The question considered here is which share of Ti replaced by Hf gives Ti3VO8 (C2/m) a volume per atom of 11.7 Å³, to within 0.1 Å³. It is answered with PBEsol calculations carried out in Quantum ESPRESSO. The set of settings at which calculations were possible is limited to 0, 33.3, 66.7 and 100 %.

A first run is made at 33.3 %, giving 10.7 Å³. This falls below the target. A second calculation, at 100 %, is needed to determine the direction of change, and it gives 11.7 Å³. This lies within the tolerance around the target of 11.7 Å³, and the search ends after two runs.